Tuning the mean nearest-neighbour distance of SrTi2PbO6 (P4/mmm) through the pressure

To find the pressure at which SrTi2PbO6 (P4/mmm) attains a mean nearest-neighbour distance of 2.0663 Å, within 0.0020 Å, we performed a series of PET-OMAD-S calculations with UPET. Since runs are possible only at 0, 3, 6, 9 and 12 GPa, the answer is restricted to these values.

An initial calculation at 0 GPa yields 2.1087 Å. It is known that pressure usually brings the atoms closer together. As the current result was too high, this pointed to 6 GPa as the next setting, and the run there gave 2.0866 Å. Drawing a straight line through the last two points suggests that the target is reached at roughly 11.5 GPa. At the nearest available setting, 12 GPa, the calculation yields 2.0674 Å. The result is thus within the tolerance, and the search concluded after three runs in total.

The following table reports each of these runs in turn, following the order in which they were performed.

```
pressure (GPa)  mean nearest-neighbour distance (Å)
0                                            2.1087
6                                            2.0866
12                                           2.0674
```